Our goal is to find, among 12 crystals of space group I-4m2, a crystal with a density of 5.7 g/cm³, to within 0.1 g/cm³. The density is calculated with PET-OMAD-S in UPET, one candidate at a time. For every candidate we already know the mean atomic mass, listed below.

| candidate | mean atomic mass (u) |
|---|---|
| NbWMo2Si8 | 57.78 |
| RbScH4 | 22.41 |
| Ga3BiP2 | 80.02 |
| Ga5BiSb4 | 104.46 |
| Sc2AlGa2N5 | 32.64 |
| CdPb4Se5 | 133.61 |
| AlSb2P3 | 60.57 |
| TiSi | 37.98 |
| Cu2AgCl3 | 56.89 |
| GeSb2Te4 | 118.08 |
| InSi | 71.45 |
| Zn4BeS5 | 43.08 |

To choose the next candidate, we lean on earlier results for crystals of space group I-4m2, which show that those with a higher mean atomic mass mostly have a higher density.

Our first choice is Sc2AlGa2N5, and we get 4.4 g/cm³.

This is below the target. The next crystal is InSi, whose mean atomic mass of 71.45 u is higher. It gives 5.7 g/cm³.

This is the one, so we stop the search here.